Setting share of Al replaced by Sc so that AlN (wurtzite) has the wanted heat capacity at 300 K

We look for the share of Al replaced by Sc that brings the heat capacity at 300 K of AlN (wurtzite) to 18.42 J/(K·mol of atoms), within 0.10 J/(K·mol of atoms), calculating each setting with PBEsol in VASP. The settings available for the runs are 0, 25, 50, 75 and 100 %, and no others.

We start at 25 % and get 16.38 J/(K·mol of atoms). Since the value is too low and one run cannot tell the direction, we also run at 0 %. The result is 15.30 J/(K·mol of atoms).

A linear estimate based on the last two runs gives 72 %. Next is 75 %, the closest available setting, with a result of 18.36 J/(K·mol of atoms). That is within the tolerance, and the search ends after three runs.